Among 13 crystals that contain zinc, I want the one whose band gap comes to 1.948 eV within 0.100 eV. The band gap is calculated with LDA in Quantum ESPRESSO 7.5, candidate by candidate. Before these calculations I had relaxed all crystal structures with r2SCAN. The mean atomic mass is already known for every candidate:

```
candidate	mean atomic mass (u)
ZnSnSb2 (I-42d)	107
Cu2ZnSnS4 (I-42m)	55
ZnSnAsP (R3m)	72
ZnSe (wurtzite)	72
ZnGe2O5 (P-1)	36
Y3ZnAg2 (P-3m1)	91
Zn2CdHg3Se6 (P3m1)	110
CdZnS2 (P3m1)	60
TiZnO3 (R-3)	32
ZnS (wurtzite)	49
Zr10ZnCdPb6 (P-31m)	130
Zn2BeSe2S (Imm2)	55
MgZnO2 (Pmmn)	30
```

In earlier results for crystals that contain zinc, mean atomic masses and band gaps mostly move in opposite directions, a higher mean atomic mass with a smaller band gap. That guides which candidate I try. First candidate: ZnSnAsP. Its band gap comes out as 0.000 eV. Below target, so I go to TiZnO3, with a lower mean atomic mass of 32 u, and get 2.998 eV. Taking the last two results as a straight line, the target lies at a mean atomic mass near 46 u, so I calculate ZnS (49 u) next: 1.950 eV. ZnS meets the target with 1.950 eV, after three runs.